# Screening crystals of space group Cm that contain sulfur for a target volume per atom

Problem: which of 12 crystals of space group Cm that contain sulfur has a volume per atom of 33.155 Å³, within 0.500 Å³? The volume per atom is calculated for one candidate at a time with PET-MAD-S 1.6 in UPET 0.3.1.

We start from the mean atomic mass, which is known for all candidates:

| candidate | mean atomic mass (u) |
|---|---|
| Ge3Sn2Te3S2 | 90.22 |
| MgCdTeS | 74.09 |
| TiCu4GeS6 | 47.25 |
| Mg5Cd5Se8S2 | 68.97 |
| CdHg4Te4S | 145.72 |
| Zn3CdTeSeS2 | 72.41 |
| Zn10TeSe8S | 72.26 |
| Zn5Se2S3 | 58.10 |
| Mg3ZnCd2Se3S3 | 58.02 |
| Mg2Hg3Te4S | 119.28 |
| Pb2TeS | 143.51 |
| Mg2Cd3Te4S | 92.83 |

To guide the choice, we use a trend from earlier results for crystals of space group Cm that contain sulfur: those with a higher mean atomic mass mostly have a larger volume per atom. We begin with Zn10TeSe8S and obtain 22.934 Å³. Too low, then. Next is Pb2TeS, whose mean atomic mass of 143.51 u is higher, and it yields 30.928 Å³. As the value falls short of the target, the next candidate should have a higher mean atomic mass. This is CdHg4Te4S, at 145.72 u, which gives 33.373 Å³. This is the crystal we were looking for, so the search ends.